Which of 12 crystals of space group I4/mcm has a mean nearest-neighbour distance of 2.386 Å, within 0.030 Å? To answer this, the mean nearest-neighbour distance is calculated for one candidate at a time with PBEsol in GPAW 26.7.0. The table below gives the known mean atomic mass of each candidate.

| candidate | mean atomic mass (u) |
|---|---|
| Al2Ge | 42 |
| InTlTe2 | 144 |
| In2Ag | 113 |
| InTe | 121 |
| GaTe | 99 |
| W2Si | 132 |
| CsPbI3 | 144 |
| Co2Cu | 60 |
| NaPdPSe4 | 68 |
| CdSnS2 | 74 |
| V5SiB2 | 38 |
| Pd2B | 75 |

For crystals of space group I4/mcm, previous results indicate that the mean atomic mass and the mean nearest-neighbour distance tend to rise together, a higher mean atomic mass mostly accompanying a larger mean nearest-neighbour distance. The next candidate is chosen with this in mind.

The search starts with InTe, which gives 2.991 Å.

Since the result exceeds the target, Co2Cu is chosen next for its lower mean atomic mass of 60 u. Its value is 2.228 Å.

Joining the last two results by a straight line gives a mean atomic mass of about 73 u for the target. CdSnS2, with 74 u, is the closest of those remaining and gives 2.631 Å.

A linear estimate from the last two results places the target at a mean atomic mass of about 65 u. The nearest remaining candidate is NaPdPSe4, at 68 u, which yields 2.391 Å.

This crystal matches the target within the tolerance and is the one sought.